# Searching crystals of space group I-4m2 for a chosen band gap

Among 9 crystals of space group I-4m2, we look for a band gap of 2.145 eV, within 0.070 eV. Calculations with LAK in VASP handle one candidate at a time. Earlier calculations already give the formation energy of each candidate. The table below lists them.

| candidate | formation energy (eV/atom) |
|---|---|
| MnPdSb | −0.40 |
| Si5Sn | 0.12 |
| NbAlO4 | −2.98 |
| In5As4P | −0.45 |
| Al5As4P | −0.62 |
| Ga2InB2P5 | −0.21 |
| Ga2InB2N5 | −0.34 |
| Ga5As4P | −0.50 |
| NbGaO4 | −2.52 |

The choice of candidates draws on a trend seen in crystals of space group I-4m2. There, a higher formation energy mostly goes with a smaller band gap.

The search opens with Ga2InB2P5. Its band gap is 1.112 eV.

The result falls short. We turn to a crystal with a lower formation energy: Al5As4P, at −0.62 eV/atom. Its result is 2.180 eV.

This crystal is the one the search was looking for.